Finding the biaxial strain in the (001) plane that gives NiPtRu2 (P4mm) a target strain normal to the plane

The task is to find the biaxial strain in the (001) plane that puts the strain normal to the plane of NiPtRu2 (P4mm) at 1.299 %, with a tolerance of 0.300 %. We calculate with MACE-MPA-0, using MACE. The available settings are -2.4, -1.2, +1.2 and +2.4 %. There are no runs at any other setting.

Starting point: +1.2 %, which gives -1.325 %.

Current value: too low. The physics says that a crystal that is stretched in a plane usually gets thinner across it, so the next setting is -1.2 %, and it yields 1.230 %.

That is within the tolerance, so the search stops here.